Target volume per atom of FeCo3 (Pmm2): scan over biaxial strain in the (001) plane

Calculations with PBEsol in SIESTA were run for FeCo3 (Pmm2) to find the biaxial strain in the (001) plane giving a volume per atom of 10.49 Å³, within 0.01 Å³. Runs were limited to -1, -0.5, 0, +0.5 and +1 %, and the answer was sought among these settings only.

The first run, at 0 %, gave 10.60 Å³. So far the value had been too high. It is established that stretching a crystal usually gives it more volume, so -1 % was chosen for the next run, and it gave 10.49 Å³. This met the requirement, and no further runs were made.